### The lattice parameter c of GaAlN2 (P-4m2) as a function of pressure

At which pressure does GaAlN2 (P-4m2) have a lattice parameter c of 4.391 Å, within 0.005 Å? Calculations with PBEsol in VASP provide the answer. It is worth keeping in mind that the runs are limited to a fixed set of settings, namely 0, 4, 8, 12 and 16 GPa.

A first calculation at 0 GPa yields 4.423 Å. Our current result is too high. We know from physics that pressure usually shortens the lattice parameters. This points to 8 GPa as the next setting, and the calculation gives 4.365 Å. Drawing a straight line through the last two results, we expect the target near 4.4 GPa. We run the closest available setting, 4 GPa, and obtain 4.393 Å. This result is close enough to the target of 4.391 Å, and the search stops after three runs.

All of the runs discussed so far are collected in the following table in the order they were carried out.

```json
[
  {"pressure (GPa)": 0, "c (Å)": 4.423},
  {"pressure (GPa)": 8, "c (Å)": 4.365},
  {"pressure (GPa)": 4, "c (Å)": 4.393}
]
```